Goal: a mean nearest-neighbour distance of 2.588 Å for BaSrO2 (R-3m), within 0.001 Å, by adjusting the shear strain between [0001] and [11-20]. Calculations: LDA, VASP. I have 0, +0.75, +1.5 and +2.25 % to choose from when setting up runs, and nothing in between.

The first run, at +1.5 %, gives 2.595 Å.

The value is above the target. To see which direction lowers it, I ran +2.25 % next and got 2.587 Å. This lies within the tolerance, which ends the search after two runs.